The aim here is to find the biaxial strain in the (001) plane at which the volume per atom of Bi2SeO2 (I4/mmm) reaches 18.561 Å³, within 0.030 Å³. Calculations with PBEsol in VASP provide the answer. Runs are available at 0, +0.75, +1.5 and +2.25 % and at no other settings.

The search begins at 0 %, where the result is 18.232 Å³. It is known that stretching a crystal usually gives it more volume. Since the value found so far is too low, the search shifts accordingly to +1.5 %, where the result is 18.573 Å³. That is within the tolerance, so the search ends there, after two runs.